Which of 11 crystals of space group I4mm has an elastic constant C13 of 71.83 GPa, within 3.00 GPa? The elastic constant C13 is calculated for one candidate at a time with PBE in the unnamed plane-wave code. The table lists the formation energy of each candidate as obtained in earlier calculations.

| candidate | formation energy (eV/atom) |
|---|---|
| MoSiGe | −0.290 |
| YTaGa6 | −0.296 |
| WSiGe | −0.104 |
| LaAl3Pt | −0.857 |
| ZrHfCrN3 | −1.260 |
| AlCuAg | −0.105 |
| Ca4BiSbO | −1.574 |
| HfPdBi | −0.328 |
| Ca4BiPO | −1.597 |
| Li3AgBrCl3 | −1.431 |
| ZrTiPb2O6 | −2.377 |

The choice is guided by earlier results for crystals of space group I4mm, in which the elastic constant C13 is mostly higher where the formation energy is higher. MoSiGe is taken first and gives 85.28 GPa. Too high, so the search turns to a lower formation energy, choosing LaAl3Pt (−0.857 eV/atom), which gives 72.69 GPa. The search ends here, as this crystal fulfils the requirement.